Our task is to find, among 13 crystals of space group P6_3/mmc, a crystal whose formation energy is -0.639 eV/atom, within 0.080 eV/atom. Each candidate is calculated in turn with PBEsol, using SIESTA 5.4.2.

The mean nearest-neighbour distance of each candidate is known from earlier calculations and is listed below.

| candidate | mean nearest-neighbour distance (Å) |
|---|---|
| PdPtSi | 2.537 |
| InAg2 | 2.789 |
| SrTaTe3 | 2.972 |
| Li3Sb | 2.695 |
| TiN | 2.012 |
| TaSnS2 | 2.548 |
| AlInO3 | 1.946 |
| GaMo2C | 2.267 |
| NaIn2 | 3.054 |
| ZrMn2 | 2.555 |
| HfMn2 | 2.530 |
| SnO2 | 1.934 |
| TiMn2 | 2.442 |

For crystals of space group P6_3/mmc, earlier results suggest that mean nearest-neighbour distance and formation energy mostly rise together. A candidate with a larger mean nearest-neighbour distance is therefore likely to have a higher formation energy, and we choose accordingly.

The first candidate is TiN, and its formation energy comes out as -2.022 eV/atom. The value lies below the target. Moving to a larger mean nearest-neighbour distance, we calculate Li3Sb, whose mean nearest-neighbour distance is 2.695 Å, and get -0.636 eV/atom. This value is within the tolerance, so this crystal is the one we wanted.